This section looks among 14 films that contain zinc for one whose electron affinity lies within 0.07 eV of 3.20 eV. Each candidate was calculated in turn with r2SCAN in the unnamed code. Before these calculations, I relaxed the crystal structures with PBEsol. The band gap of each candidate is known from earlier calculations and is listed in the following table.

| candidate | crystal structure | film | band gap (eV) |
|---|---|---|---|
| ZnHgSeS(11-20) | R3m | 12.2 Å | 1.310 |
| Zn2Cd2TeS3(11-20) | P3m1 | 4.0 Å | 3.066 |
| ScZnAlO4(11-20) | R3m | 6.4 Å | 3.746 |
| MgZn2CdS4(11-20) | P3m1 | 3.9 Å | 3.371 |
| Zn2CdHgS4(11-20) | P3m1 | 7.9 Å | 2.185 |
| Zn2CuGeO4(110) | – | 8 Å, Ge at the surface | 1.036 |
| ZnSnO3(001) | – | 12 Å, O at the surface | 2.193 |
| Zn4CdS5(11-20) | R3m | 7.7 Å | 2.732 |
| ScZn2Te3H(11-20) | P-6m2 | 3.9 Å | 1.107 |
| Mg2Zn3S5(11-20) | R3m | 3.9 Å | 3.629 |
| ZnBeGeSnP4(100) | I-4 | 8.1 Å | 0.888 |
| ZnCd3HgTe5(010) | Cm | 9.1 Å | 1.707 |
| MgZn4O5(100) | I-4 | 7.2 Å | 1.724 |
| Zn4Se3S(11-20) | R3m | 5.9 Å | 2.449 |

For films that contain zinc, earlier results indicate that the electron affinity is mostly smaller where the band gap is larger. I chose the candidates accordingly.

I began with ScZn2Te3H(11-20), which gave 4.74 eV. This is too high, so I turned to a crystal with a larger band gap: Zn4CdS5(11-20), whose band gap is 2.732 eV. It gave 3.57 eV. From the last two results, a linear estimate pointed to a band gap of about 3.246 eV. Among the remaining candidates, MgZn2CdS4(11-20) was closest, with 3.371 eV, and its result was 3.17 eV. With this result inside the tolerance, this crystal is the one sought, found after three runs.